**Ionisation energy across films that contain aluminium: locating a wanted value**

We look for a crystal among 9 films that contain aluminium with an ionisation energy of 5.89 eV, to within 0.06 eV. Each candidate is calculated separately, using HSE06@PBE in GPAW. We did not relax the structures with the same method: that step was done with LDA. The table below lists the band gap of every candidate, as known from earlier calculations.

| candidate | crystal structure | film | band gap (eV) |
|---|---|---|---|
| Al2Ga3N5(110) | – | 8 Å, Al at the surface | 2.94 |
| Al4As3N(10-10) | – | 14 Å, N at the surface | 1.71 |
| AlN(10-10) | wurtzite | 5.4 Å | 3.82 |
| Ga3AlN4(010) | Cm | 6.3 Å | 3.42 |
| GaAlAs2(010) | Cm | 6.0 Å | 1.52 |
| GaAlSb2(11-20) | R3m | 8.6 Å | 1.14 |
| AlGa2In2As5(010) | Cm | 6.1 Å | 0.85 |
| AlInS3(10-10) | P6_3/mmc | 6.8 Å | 2.06 |
| NbAlO4(010) | Cmmm | 12.9 Å | 3.57 |

For films that contain aluminium, earlier results suggest that the ionisation energy is mostly higher when the band gap is larger. The choice of candidates follows this trend.

The search begins with GaAlSb2(11-20), whose ionisation energy is 4.94 eV. That is too low, so the next candidate has a larger band gap: AlInS3(10-10), with 2.06 eV. It gives 6.53 eV. The linear estimate from the last two results is a band gap of about 1.69 eV. We take Al4As3N(10-10), the nearest candidate left with 1.71 eV, and obtain 5.14 eV. The search ends here without a match. Judging from the results so far and the rule that guided the search, the crystal we want should have a band gap between 1.71 eV and 2.06 eV, but none of the untried candidates falls in that range. The closest result was that of AlInS3(10-10), at 6.53 eV.